We determine the biaxial strain in the (110) plane at which HfCoSi (half-Heusler) attains a density of 9.555 g/cm³ to within 0.010 g/cm³, using PBEsol in VASP. No setting other than -2.25, -1.5, -0.75 and 0 % can be sampled.

A first calculation at 0 % returns 9.431 g/cm³. −1.5 % is chosen next because the value is too low and stretching a crystal usually lowers its density. This run gives 9.560 g/cm³. This value falls inside the tolerance, which concludes the search. Exactly 9.555 g/cm³ would follow at approximately −1.442 %, by interpolation between runs.